Which of 16 crystals that contain zinc reaches a minimum direct gap of 1.34 eV, within 0.20 eV? To answer this, I computed the minimum direct gap of one candidate at a time with HSE06@PBE in GPAW 26.7.0. All calculations start from structures that I relaxed previously with PBE. The candidates and their known mean atomic masses are shown in the table below.

```
candidate     structure  mean atomic mass (u)
MgZnSi2O6        Pmc2_1                 24.18
ZnGeAsP      I2_12_12_1                 60.98
BaZn4Pb7S12          Pm                 93.08
ZnCd3S4           P-43m                 66.36
Zn5CdSeS5          P3m1                 56.55
Zn2SeS              R3m                 60.45
ZnCdSe2            P3m1                 83.93
CaZn2TeS2          Imm2                 60.43
ZnCdC2S6            R-3                 39.42
ZnTl2I4            P2_1                140.25
Zn5CdO6            P3m1                 44.61
ZrZnB2O6            R-3                 27.42
MgZn3O4           P-43m                 35.56
CaZnF4           I4_1/a                 30.24
K2ZrZnO4          F-43m                 37.35
ZnBe3O4           I-42m                 19.55
```

Earlier results for crystals that contain zinc show that those with a higher mean atomic mass mostly have a smaller minimum direct gap. I used this trend to guide the choice of candidates.

My first calculation was for K2ZrZnO4, giving 3.54 eV. The result lies above the target, which calls for a higher mean atomic mass. I took ZnCd3S4, at 66.36 u, and its calculation gave 2.15 eV. Drawing a straight line through the two most recent points, I expect the target at a mean atomic mass of roughly 83.27 u. I therefore calculated ZnCdSe2, whose mean atomic mass of 83.93 u is the closest left, and obtained 1.47 eV. This matches the target of 1.34 eV within the tolerance, so the search ended here after three runs.